Matching a set volume per atom within crystals of space group P-1

Among 11 crystals of space group P-1, one with a volume per atom within 0.3 Å³ of 19.6 Å³ is sought. Calculations with PET-MAD-S 1.6+D3(BJ) in UPET are run for one candidate at a time. Already available for all candidates is the mean atomic mass, given in this table.

| candidate | mean atomic mass (u) |
|---|---|
| HC4BrN | 20.42 |
| HgH4C3NCl2 | 29.60 |
| H6C13S4 | 12.63 |
| V2GaBiO8 | 42.38 |
| H6C14SN2OF2 | 11.09 |
| ReSeS | 99.08 |
| H25C23NO4 | 7.16 |
| HgH4C3I2N | 46.22 |
| SnAs2H22C16Br6F2 | 20.41 |
| Hg4Se3S | 133.92 |
| V2AlBiO8 | 38.82 |

The choice of candidates follows a pattern seen in earlier results for crystals of space group P-1: a higher mean atomic mass mostly comes with a larger volume per atom.

Starting with H25C23NO4, the calculation gives 9.3 Å³.

Since the value is below the target, a candidate with a higher mean atomic mass is chosen: ReSeS, at 99.08 u. Its result is 19.6 Å³.

The search ends here, since this crystal meets the target of 19.6 Å³.